Crystals that contain strontium: search for a crystal with the required volume per atom

The task was to find which of 9 crystals that contain strontium has a volume per atom of 26.9 Å³, within 1.0 Å³. The volume per atom was calculated for one candidate at a time with PBE in VASP 6.6.1.

The mean atomic mass was known for each candidate in advance:

| candidate | structure | mean atomic mass (u) |
|---|---|---|
| SrNb | Pmm2 | 90.26 |
| SrZr2O3 | P4/mmm | 53.01 |
| Sr2Al2O | P-1 | 49.04 |
| Sr3Y | Cu3Au type | 87.94 |
| NaSr2 | I4/mmm | 66.08 |
| Sr2B2C | P-3m1 | 41.77 |
| Sr2AlO | P4/mmm | 54.56 |
| Sr2Ta | P6/mmm | 118.73 |
| NaSr2Sn3 | R-3m | 92.39 |

Earlier results for crystals that contain strontium showed that those with a higher mean atomic mass mostly had a larger volume per atom. This trend was used to choose the next candidate.

A first calculation for Sr2Ta returned 30.6 Å³. To bring the value down, a lower mean atomic mass was needed. NaSr2Sn3, at 92.39 u, was calculated and returned 30.6 Å³. The value was above the target. Sr3Y followed, with a lower mean atomic mass of 87.94 u, and yielded 47.7 Å³. Against expectation from the mean atomic mass, the result for Sr3Y moved away from the target. The search was continued. With the result too high, the search moved to a lower mean atomic mass: Sr2Al2O (49.04 u), which gave 27.8 Å³. This crystal satisfied the criterion, and the search was closed.